Among 9 crystals of space group P4/mmm, a crystal with a shear modulus of 71.4 GPa, to within 2.0 GPa, was sought. Candidates were calculated one after another with PET-OMAD-S, using UPET 0.3.1.

Previously calculated values of the mean nearest-neighbour distance for the candidates were as follows.

```
candidate,mean nearest-neighbour distance (Å)
MgZnAu6,2.843
PbBi,3.489
YScCu2,2.876
SnPbSe2,3.015
Ta3Nb,2.840
Ti2GaCu,2.694
Ti2NbRu3,2.651
ScTiRu2,2.683
LaSn2Pb,3.381
```

In earlier results for crystals of space group P4/mmm, crystals whose mean nearest-neighbour distance was larger mostly had a lower shear modulus. Candidates were chosen with this in mind.

MgZnAu6 was calculated first, and its shear modulus was found to be 26.2 GPa. The value lay below the target, so the search moved to a smaller mean nearest-neighbour distance. For ScTiRu2, with 2.683 Å, the calculation gave 72.2 GPa. This crystal satisfied the requirement of 71.4 GPa, and the search closed after two runs.